# Screening crystals that contain arsenic for a target mean nearest-neighbour distance

Which of these 12 crystals that contain arsenic has a mean nearest-neighbour distance of 2.629 Å, within 0.020 Å? The mean nearest-neighbour distance is calculated with PET-OMAD-S in UPET 0.3.1, one candidate at a time.

We already have the mean atomic mass for all candidates, as shown here:

```
candidate             mean atomic mass (u)
Y2TaAsO8 (Cm)                        46.81
AsTe (NiAs type)                    101.26
Li3As (P6_3/mmc)                     23.94
Ga3As2P (Cm)                         65.00
Mg6SbAsP2 (C2/m)                     40.45
CsCd4As3 (R-3m)                     100.91
Ga4In4Bi4SbAs3 (R3m)                120.04
ZnCdGe2As4 (I-4)                     77.84
TaAs (NiAs type)                    127.94
In6SbAs3P2 (Cm)                      91.45
AlIn3Sb2As2 (Cm)                     95.60
Cd2As3P (C2)                         80.09
```

For crystals that contain arsenic, earlier results point to a rule: a higher mean atomic mass usually means a larger mean nearest-neighbour distance. That guides the choice of candidates.

A first calculation for Ga3As2P gives a mean nearest-neighbour distance of 2.395 Å. The result is below the target, so the next candidate should have a higher mean atomic mass. AlIn3Sb2As2, with 95.60 u, comes out at 2.633 Å. This is the crystal the search was after, found after two runs.